The target is a mean nearest-neighbour distance of 2.8307 Å for ZrW2 (cubic Laves), within 0.0010 Å, and the variable to adjust is the biaxial strain in the (001) plane. Each run was a calculation with r2SCAN in VASP 6.6.1. It should be said that runs could only be carried out at 0, +0.75, +1.5 and +2.25 %, and no intermediate settings were considered.

The search began with a run at 0 %, giving 2.8442 Å.

The first run used the setting at one end of the available range, and the value it gave was too high. This meant that only the settings on one side of it were left to try, so the next run used +0.75 %, which gave 2.8384 Å.

The last two runs, joined by a straight line, point to about +1.75 %. At +1.5 %, the closest setting to that, the value is 2.8329 Å.

The value moved towards the target without reaching it, so +2.25 % was tried next and gives 2.8276 Å.

Although 2.8307 Å falls between the results for the adjacent settings +1.5 % and +2.25 %, neither result is within the tolerance, so no suitable setting was found. The best available is +1.5 %, which gives 2.8329 Å. A linear estimate between the two places the target at about +1.81 %.